# Finding the pressure that gives GaInSb2 (R3m) a chosen minimum direct gap

This section searches for the pressure that brings the minimum direct gap of GaInSb2 (R3m) to 1.125 eV, to within 0.030 eV, using PBE0 calculations in VASP 6.6.1. Before these calculations, the structures were relaxed with PBEsol. The choice is limited to 0, 2, 4 and 8 GPa, since these are the only settings at which runs can be made.

The search starts at 0 GPa, with a result of 0.819 eV.

The search began at the edge of the available settings, where the result came out too low. This leaves one direction open, and the run with 2 GPa gives 1.024 eV.

The value moved toward the target without reaching it. Going further, to 4 GPa, gives 1.188 eV.

Since the results for 2 GPa and 4 GPa bracket 1.125 eV but neither is within the tolerance, no available setting meets the target. The closest result, 1.188 eV, comes from 4 GPa. A linear estimate between the two puts the target at approximately 3.2 GPa.

All runs from the preceding steps appear in the table below, kept in the order in which they were made.

```
pressure (GPa)	minimum direct gap (eV)
0	0.819
2	1.024
4	1.188
```